We asked at which biaxial strain in the (0001) plane the volume per atom of Si6GeC (R3) reaches 15.931 Å³, to within 0.020 Å³, and answered this with PBE calculations in GPAW. Only the settings -3, -2, -1 and 0 % are accessible in these calculations.

At 0 %, the first calculation yields 16.109 Å³. At this point the value is too high. It is known that stretching a crystal usually gives it more volume. Following this, we chose -2 %, which gives 15.786 Å³. Fitting a straight line to the last two points gives an estimate of about -1.1 %. The next run is at the nearest available setting, -1 %, and gives 15.940 Å³. The result falls within the tolerance, which completes the search after three runs.